The target is a minimum direct gap of 1.608 eV for SiSn3O8 (Cmmm), within 0.050 eV. The setting to vary is pressure. Each run uses PBE in GPAW. The settings at which a calculation may be performed are restricted to 0, 5, 10, 15 and 20 GPa.

A first calculation at 0 GPa gives 1.108 eV.

An end setting was tried first, and the value was too low. The remaining settings all lie on one side of it. Next comes 10 GPa, which gives 1.589 eV. This result is within the tolerance. In total the search used two runs.